Which of 10 films with (11-20) faces has an electron affinity of 4.08 eV, within 0.05 eV? The electron affinity is calculated with vdW-DF-C09 in SIESTA, one candidate at a time. Before these calculations, the structures were relaxed with PBEsol, which is not the method used here.

The band gap of every candidate is known from previous calculations and is tabulated as follows.

```
candidate          crystal structure    film  band gap (eV)
Ga3SbP2(11-20)                  P3m1   8.0 Å            0.9
MgZn4Se4S(11-20)                 R3m   4.0 Å            2.9
CdSnP2(11-20)                    R3m   4.2 Å            1.4
ZnSiBiAs(11-20)                  R3m   8.3 Å            0.3
MgPbSeC(11-20)                   R3m   3.9 Å            0.6
Al3Ga2AsP4(11-20)                R3m   3.9 Å            2.0
LiTaO3(11-20)                    R3c  10.3 Å            3.4
CdPbSeS(11-20)                   R3m   4.1 Å            1.9
ScAlO3(11-20)                    R3c  10.1 Å            3.9
Ga2PN(11-20)                    P3m1   7.0 Å            1.1
```

Within films with (11-20) faces, earlier data show that crystals with a larger band gap mostly have a smaller electron affinity. This is used to direct the search.

1. The first candidate is LiTaO3(11-20), whose electron affinity comes out as 3.42 eV.
2. The result falls short of the target, so the search turns to a smaller band gap. With CdPbSeS(11-20), whose band gap is 1.9 eV, the value is 3.29 eV.
3. Contrary to expectation, the result for CdPbSeS(11-20) moved away from the target. This shows that the band gap alone is not decisive. The search proceeds. Since the result is too low, ZnSiBiAs(11-20) is chosen next for its smaller band gap of 0.3 eV. The result is 4.36 eV.
4. By a linear estimate from the last two results, the target corresponds to a band gap of about 0.7 eV. The nearest remaining candidate is MgPbSeC(11-20), at 0.6 eV. It gives 4.42 eV.
5. The result for MgPbSeC(11-20) does not follow the rule of thumb and lies further from the target. Factors other than the band gap must matter, so the search is continued. Since the result is too high, CdSnP2(11-20) is chosen next for its larger band gap of 1.4 eV. The result is 4.09 eV.

With the target at 4.08 eV, this result is close enough, and the search concludes with this crystal.